## Finding the strain along [0001] under uniaxial stress at which BN (wurtzite) reaches a target minimum direct gap

For BN (wurtzite), the strain along [0001] under uniaxial stress is sought at which the minimum direct gap comes to 7.6 eV, with a tolerance of 0.1 eV. Each run is a PBEsol calculation in Quantum ESPRESSO 7.5. Calculations are available only at 0, +1.2, +2.4 and +3.6 %.

The initial run is made at 0 % and gives 8.2 eV.

A value that is too high at the extreme setting of the range leaves only one direction open. The search continued with +2.4 % and obtained 7.6 eV.

The value falls within the tolerance, which ends the search after two runs.